The aim of this experiment is to find the share of Hf replaced by Sn at which HfO2 (P4_2/nmc) has a band gap of 6.361 eV, with a tolerance of 0.200 eV. The runs use HSE06 in VASP 6.6.1. Within this protocol, a run can be made at each of 0, 25, 50, 75 and 100 %, and at no setting outside this list.

At 75 %, the starting point, the calculation gives 3.523 eV. A second run at 50 % is needed, as the value is too low and one point alone cannot show which way to go. It yields 4.965 eV. The last two runs, joined by a straight line, point to roughly 26 %. The closest setting that can be used is 25 %, and it yields 5.594 eV.

The last step went the right way but not far enough, so the next run is at 0 %, further on. It gives 6.364 eV. The result lies close enough to the target of 6.361 eV, and the search stops after four runs. If the runs are interpolated, the setting for exactly 6.361 eV comes out at roughly 0.1 %.